At which share of Al replaced by Ga the volume per atom of AlBPN (P-6m2) comes to 14.84 Å³, within 0.02 Å³, is settled here by calculations with r2SCAN+rVV10 in VASP. Within this work, runs are possible at 0, 33.3, 66.7 and 100 % and at no other settings.

First, 33.3 % is tried, giving 14.97 Å³.
One run does not reveal in which direction a lower value lies, so a second run is made at 100 %. The result is 15.23 Å³.
Since the last step moved away from the target, the search turns to 0 % on the other side, giving 14.83 Å³.
With this value inside the tolerance, the search is complete after three runs.
By interpolation between the runs, the exact value of 14.84 Å³ corresponds to about 2.4 %.

In the table below, the runs described above appear in the order in which they were carried out.

```
share replaced (%)  volume per atom (Å³)
33.3                               14.97
100                                15.23
0                                  14.83
```